# Selection of a crystal with a specified effective electron mass from crystals of space group Pmm2

The question addressed was which of 8 crystals of space group Pmm2 attains an effective electron mass of 0.179 mₑ, within 0.020 mₑ. The effective electron mass was calculated successively for single candidates, using PBEsol with VASP. The candidates are listed below together with their minimum direct gap, taken from earlier calculations.

```
candidate   minimum direct gap (eV)
TaNbO5                        2.581
Ca2LaTaO6                     2.585
Ba2ZrTiO6                     2.682
Zn6Te2SeS3                    1.083
Al3GaSbAs3                    0.789
ZnCdSeS                       0.899
TaPb2BiO6                     1.608
NaZr2AlO6                     2.489
```

The selection is guided by earlier results for crystals of space group Pmm2, in which a larger minimum direct gap mostly went with a larger effective electron mass.

Ba2ZrTiO6 was calculated first, yielding an effective electron mass of 0.714 mₑ. Since the last result was too high, a candidate with a smaller minimum direct gap was taken. For ZnCdSeS (0.899 eV), 0.100 mₑ was obtained. A linear estimate from the last two results placed the target at a minimum direct gap of about 1.128 eV. The nearest candidate left was Zn6Te2SeS3 (1.083 eV), which gave 0.118 mₑ. A linear estimate from the last two results indicated a minimum direct gap of about 1.707 eV. The nearest remaining candidate, TaPb2BiO6 (1.608 eV), yielded 0.537 mₑ. The search was ended without a match. From the results obtained so far and the rule by which the search was guided, the minimum direct gap of the wanted crystal is expected to lie between 1.083 eV and 1.608 eV, but none of the untried candidates falls in that interval. The closest result was obtained for Zn6Te2SeS3, with 0.118 mₑ.